## Tuning the band gap of MgSiN2 (I-42d) by thickness of a film with (110) faces

We looked for the thickness of a film with (110) faces at which the band gap of MgSiN2 (I-42d) comes to 2.77 eV, allowing a tolerance of 0.02 eV. Each run used PBEsol in Quantum ESPRESSO 7.5. Bear in mind that we can only look at 4.9, 8.1, 11.4 and 14.7 Å, since those are the settings for which runs can be done here.

At 4.9 Å, the starting point, the result is 2.03 eV.

The first run sat at one end of the available settings and its value came out too low. That leaves only the settings on one side, so the next run uses 11.4 Å, which gives 2.71 eV.

The direction was right, but the step fell short. The next run, at 14.7 Å, gives 2.76 eV.

That meets the target within the tolerance, which ends the search after three runs.